The question was at which share of Al replaced by Ga the shear modulus of Al3InO6 (R3) would be 100.28 GPa, with a tolerance of 2.00 GPa. It was answered by runs with PBE in the unnamed plane-wave code. The available settings were limited to 0, 33.3, 66.7 and 100 %, and no runs were made at other values.

A first calculation at 100 % yielded 74.50 GPa. The value from the first run was too low, and that run had already used a setting at the limit of the range. This left settings on one side only. The run with 66.7 % gave 81.54 GPa.

The last step had gone the right way but not far enough, so the next run was made further on, at 0 %. It gave 108.40 GPa. From the last two runs, a linear estimate placed the target at roughly 20 %. The nearest setting available was 33.3 %, which gave 100.92 GPa. With this value inside the tolerance, the search was complete after four runs.